Among 8 crystals of space group C2, we look for one with a density of 4.53 g/cm³ ± 0.30 g/cm³. Candidates are calculated one by one with PBEsol in VASP 6.6.1. For all candidates, the mean atomic mass is already available:

\begin{tabular}{lr}
\hline
candidate & mean atomic mass (u) \\
\hline
Li2Pd7Pt7 & 133 \\
Ga2Cu2Te3S & 85 \\
GeO2 & 35 \\
ZrHf5C2 & 126 \\
Al2Ga2SbAs3 & 67 \\
HfNbN2 & 75 \\
Mg2ZnCdO4 & 36 \\
HfSiGeSnO8 & 44 \\
\hline
\end{tabular}

In earlier results for crystals of space group C2, mean atomic masses and densities mostly rise together. A higher mean atomic mass thus suggests a higher density.

1. The first candidate is ZrHf5C2. Its density comes out as 11.82 g/cm³.
2. Too high, so next a crystal with a lower mean atomic mass: Al2Ga2SbAs3, at 67 u. It gives 4.62 g/cm³.

The search is over: this is the crystal sought. Total: two runs.